### Effect of shear strain between [001] and [110] on the minimum direct gap of GaSb (zinc blende), with a target value in view

Using PBE0 in VASP 6.6.1, I look for the shear strain between [001] and [110] at which GaSb (zinc blende) reaches a minimum direct gap of 1.407 eV, within 0.008 eV. Runs are available at 0, +1.2, +2.4 and +3.6 % and at no other settings.

Starting at 0 %, I get 1.461 eV.

My first run used the setting at one end of the range, and its result came out too high. That leaves only settings on one side, so I ran +1.2 % next, which gives 1.411 eV.

This meets the target within the tolerance, which ends the search after two runs.